For WMoO6 (I4/mmm), the volume per atom depends on the biaxial strain in the (100) plane. The aim is to find the setting that gives 14.52 Å³ within a tolerance of 0.03 Å³, and SevenNet-l3i5 calculations in SevenNet 0.13.0 are used for this. It is assumed that runs are possible at -1.5, -0.75, 0, +0.75 and +1.5 % and at no other settings.

First, the calculation is carried out at +0.75 %. The result is 14.46 Å³. It is known that stretching a crystal usually gives it more volume. With the current value too low, the setting is therefore moved to +1.5 %, and 14.59 Å³ is obtained. The target of 14.52 Å³ cannot be met with the available settings. It falls between the results for the adjacent settings +0.75 % and +1.5 %, neither of which is close enough. The setting +0.75 % is the nearest, with 14.46 Å³. By straight-line interpolation, the target would be reached at about +1.10 %.